# In6SbAs3P2 (Cm): determination of the share of In replaced by Al that yields a target lattice parameter c

It is to be determined at which share of In replaced by Al the lattice parameter c of In6SbAs3P2 (Cm) reaches 8.5727 Å, within 0.0300 Å. This is answered by calculations with PET-MAD-S 1.6 in UPET 0.3.1. The available settings are limited to 0, 16.7, 66.7, 83.3 and 100 %, and no runs are possible at other values.

The search is started at 0 %, where 8.6442 Å is found.
With the first run made at a limit of the range and its value too high, settings on only one side are left for consideration. 66.7 % is selected next. The result is 8.2262 Å.
The last two runs are joined by a straight line, which meets the target at roughly 11 %. A run at 16.7 %, the nearest available setting, yields 8.5584 Å.
This is within the tolerance around the target of 8.5727 Å, and the search is ended after three runs.

The runs are summarized in the following table in chronological order.

```
share replaced (%),c (Å)
0,8.6442
66.7,8.2262
16.7,8.5584
```